Here we search 11 crystals of space group Pm that contain tellurium for an effective hole mass of 0.396 mₑ, allowing 0.030 mₑ. The calculations use PBE in VASP and treat one candidate at a time. Before starting, it helps to recall the minimum direct gap of the candidates, known from earlier calculations:

```json
[
  {"candidate": "Sb2As2Te5Se", "minimum direct gap (eV)": 0.38},
  {"candidate": "Sc2Sb2Te5Se", "minimum direct gap (eV)": 0.91},
  {"candidate": "ZnCdTeSe", "minimum direct gap (eV)": 0.56},
  {"candidate": "GaTlTeS", "minimum direct gap (eV)": 0.43},
  {"candidate": "KCuTe2H2", "minimum direct gap (eV)": 0.93},
  {"candidate": "KLiTe2H2", "minimum direct gap (eV)": 2.31},
  {"candidate": "Mg2ZnCdTe4", "minimum direct gap (eV)": 1.39},
  {"candidate": "Bi2Sb2Te5Se", "minimum direct gap (eV)": 0.50},
  {"candidate": "Ga4Te2SeS", "minimum direct gap (eV)": 1.17},
  {"candidate": "BeCd2HgTe4", "minimum direct gap (eV)": 0.56},
  {"candidate": "Al4Te2SeS", "minimum direct gap (eV)": 1.55}
]
```

Earlier results for crystals of space group Pm that contain tellurium show that those with a larger minimum direct gap mostly have a larger effective hole mass. We use this to guide the choice of candidates.

We begin with Al4Te2SeS, which gives 1.368 mₑ. The result is above the target. We therefore choose a candidate with a smaller minimum direct gap, namely GaTlTeS at 0.43 eV, and obtain 0.906 mₑ. This is too high, so we turn to a crystal with a smaller minimum direct gap: Sb2As2Te5Se, whose minimum direct gap is 0.38 eV. It gives 0.145 mₑ. So the search ends without a match. Taking the results so far together with the rule that guided the search, the crystal we want should have a minimum direct gap between 0.38 eV and 0.43 eV, yet none of the candidates we have not tried falls in that range. The closest we came was Sb2As2Te5Se, at 0.145 mₑ.